Searching crystals of space group I-4m2 for one with the wanted isotopically pure lattice thermal conductivity at 300 K

To find a crystal with an isotopically pure lattice thermal conductivity at 300 K of 36.3 W/(m K) (within 4.0 W/(m K)) among 10 crystals of space group I-4m2, I ran PBEsol calculations in Quantum ESPRESSO, one candidate after another.

The candidates' transverse speeds of sound, from calculations done earlier, are set out in this table:

<table>
<tr><th>candidate</th><th>transverse speed of sound (km/s)</th></tr>
<tr><td>Al3AsP2</td><td>3.925</td></tr>
<tr><td>B3AsN2</td><td>6.951</td></tr>
<tr><td>NbGaO4</td><td>3.049</td></tr>
<tr><td>TiSiO4</td><td>4.949</td></tr>
<tr><td>ScAl2N3</td><td>4.562</td></tr>
<tr><td>AlB2N3</td><td>8.023</td></tr>
<tr><td>Ga2InN3</td><td>3.550</td></tr>
<tr><td>AlIn2N3</td><td>3.348</td></tr>
<tr><td>Al2GaAsP2</td><td>3.651</td></tr>
<tr><td>MgZn2O3</td><td>2.938</td></tr>
</table>

For crystals of space group I-4m2, previous results suggest that where the transverse speed of sound is higher, the isotopically pure lattice thermal conductivity at 300 K is mostly higher too. I let that guide the search. For Ga2InN3, the first candidate, the isotopically pure lattice thermal conductivity at 300 K came out as 91.5 W/(m K). That is too high, so the next candidate had a lower transverse speed of sound: MgZn2O3, at 2.938 km/s. It gave 33.1 W/(m K). This crystal fits the target, so no further candidates needed checking.